Selecting from crystals that contain silver by elastic constant C33

This entry records a search among 13 crystals that contain silver for one with an elastic constant C33 of 54.47 GPa, within 5.00 GPa. Candidates are calculated one after another with PET-OMat-S, using UPET 0.3.1. Previously calculated values of the volume per atom are as follows for each candidate.

```json
[
  {"candidate": "HfTiAg3 (P4mm)", "volume per atom (Å³)": 18.18},
  {"candidate": "NiAg (I4_1/amd)", "volume per atom (Å³)": 14.14},
  {"candidate": "Ag5Bi (R32)", "volume per atom (Å³)": 20.03},
  {"candidate": "HfAgGe (I4/mmm)", "volume per atom (Å³)": 18.38},
  {"candidate": "Cs5AgSe3 (P-62m)", "volume per atom (Å³)": 48.10},
  {"candidate": "Ti2Al3AgRu4 (P4mm)", "volume per atom (Å³)": 14.61},
  {"candidate": "MgGa2AgGe2 (P3m1)", "volume per atom (Å³)": 19.75},
  {"candidate": "Cu2AgSb (P-6m2)", "volume per atom (Å³)": 18.21},
  {"candidate": "NiCu4Ag2 (I4mm)", "volume per atom (Å³)": 13.34},
  {"candidate": "Ag4Pt (R-3m)", "volume per atom (Å³)": 17.12},
  {"candidate": "AgAu2Sn (P4/mmm)", "volume per atom (Å³)": 19.83},
  {"candidate": "CuAgSn2 (P-3m1)", "volume per atom (Å³)": 21.76},
  {"candidate": "LiCdAgSiSe4 (I-4)", "volume per atom (Å³)": 25.46}
]
```

Candidates are picked using a trend seen in earlier results for crystals that contain silver, where a larger volume per atom mostly goes with a lower elastic constant C33.

Starting with AgAu2Sn, the result is 144.48 GPa. As the result is too high, the search moves to a larger volume per atom, choosing LiCdAgSiSe4 (25.46 Å³). This gives 50.66 GPa. That matches the target of 54.47 GPa, and the search stops after two runs.